Using r2SCAN in GPAW 26.7.0, candidates from 12 sheets that contain selenium are calculated one after the other until one has an electron affinity within 0.08 eV of 3.75 eV. The geometries used here come from an earlier relaxation with PBE+D3(BJ).

The table below collects the band gap of each candidate, known from previous calculations.

| candidate | form | band gap (eV) |
|---|---|---|
| MoSe2 | 4 layers | 1.0 |
| GeSnSe4 | 2 layers | 0.4 |
| SnSe2 | single layer | 1.0 |
| WSe2 | single layer | 1.8 |
| HfSn3Se8 | single layer | 0.3 |
| PtSe2 | parallel, Se over a deeper Se | 0.4 |
| InSe | turned 180°, Se over Se | 1.6 |
| Bi2Te2Se | turned 180°, Te over Te | 1.0 |
| PtSnSe2S2 | single layer | 1.4 |
| Hf3Te2SeS3 | 2 layers | 0.3 |
| ZrSe2 | 4 layers | 0.5 |
| Al2SeS | 2 layers | 2.0 |

Previous data on sheets that contain selenium link a larger band gap to a smaller electron affinity in most cases, and that steers which candidate comes next.

1. The search starts with GeSnSe4, whose electron affinity comes out at 5.66 eV.
2. Too high. Next is WSe2, which has a larger band gap (1.8 eV), giving 3.48 eV.
3. A linear estimate from the last two results places the target near a band gap of 1.6 eV. The closest remaining candidate is InSe (1.6 eV), which gives 4.42 eV.

Result of this search: none. From the three runs and the rule that steered them, the wanted crystal should have a band gap of at least 1.6 eV and at most 1.8 eV. Checking the untried candidates turned up none in that range. Of the results obtained, the closest was WSe2's, 3.48 eV.